The question here is at which pressure the minimum direct gap of LiInTl2Cl6 (P-3m1) reaches 3.255 eV, within 0.020 eV. We answer it with PBE calculations in GPAW. Only a fixed set of settings is available for runs, namely 0, 2, 4 and 6 GPa.

We start at 6 GPa and get 3.110 eV. With the first run at one end of the range and its value too low, the remaining choices all lie on one side. Running 4 GPa gives 3.165 eV. From a straight line through the last two points, the target should be at roughly 0.7 GPa. At 0 GPa, the nearest setting, we get 3.559 eV. The target sits between 0 GPa and 4 GPa, so we go to 2 GPa and get 3.266 eV. The target of 3.255 eV is met within the tolerance, and the search ends here.